From a set of 9 crystals of space group P4_2/mnm, a crystal with a minimum optical phonon frequency of 40 cm⁻¹, allowing a deviation of 3 cm⁻¹, is to be found. Each candidate is calculated individually in the unnamed plane-wave code at the PBEsol level.

The mean nearest-neighbour distance of each candidate, known from earlier calculations, is listed below.

```json
[
  {"candidate": "GaN", "mean nearest-neighbour distance (Å)": 1.9170},
  {"candidate": "Ga3Os", "mean nearest-neighbour distance (Å)": 2.4497},
  {"candidate": "HfO2", "mean nearest-neighbour distance (Å)": 2.0837},
  {"candidate": "CdSe", "mean nearest-neighbour distance (Å)": 2.6095},
  {"candidate": "GeO2", "mean nearest-neighbour distance (Å)": 1.8844},
  {"candidate": "SnO2", "mean nearest-neighbour distance (Å)": 2.0657},
  {"candidate": "MgS", "mean nearest-neighbour distance (Å)": 2.4279},
  {"candidate": "MgO", "mean nearest-neighbour distance (Å)": 1.9557},
  {"candidate": "MgSe", "mean nearest-neighbour distance (Å)": 2.5523}
]
```

Among crystals of space group P4_2/mnm, earlier results show that the minimum optical phonon frequency is mostly lower where the mean nearest-neighbour distance is larger. The candidates are chosen with this in mind. The first candidate is MgO, for which a minimum optical phonon frequency of 103 cm⁻¹ is obtained. The last result exceeds the target. A candidate with a larger mean nearest-neighbour distance is therefore calculated: MgS (2.4279 Å), which yields 42 cm⁻¹. This is within the tolerance around the target of 40 cm⁻¹, so this crystal is the one sought. The search is ended after two runs.